## Tuning the surface energy of InAlN2 (R3m) by thickness of a film with (11-20) faces

Here we look for the thickness of a film with (11-20) faces at which the surface energy of InAlN2 (R3m) equals 1.726 J/m², within 0.009 J/m², based on PET-MAD-S 1.6 calculations in UPET. Runs are available only at the following settings: 5, 6.6, 8.3 and 9.9 Å.

The first run, at 8.3 Å, gives 1.576 J/m².
That is too low. One run does not show which way to go, so a second run follows at 5 Å. It gives 1.724 J/m².
That falls within the tolerance, which completes the search in two runs.